The task is to find the strain along [010] under uniaxial stress at which the volume per atom of Li2CoGeO4 (P2/m) reaches 8.92 Å³, within 0.01 Å³. Rigid-ion Morse calculations in LAMMPS provide the answer. We can run calculations only at -1, 0, +1 and +2 %.

At 0 %, the first run yields 8.95 Å³. The current result is too high, and stretching a crystal usually gives it more volume. The search therefore tries -1 % next and obtains 8.91 Å³. This is close enough to 8.92 Å³ to meet the tolerance, so no further runs follow.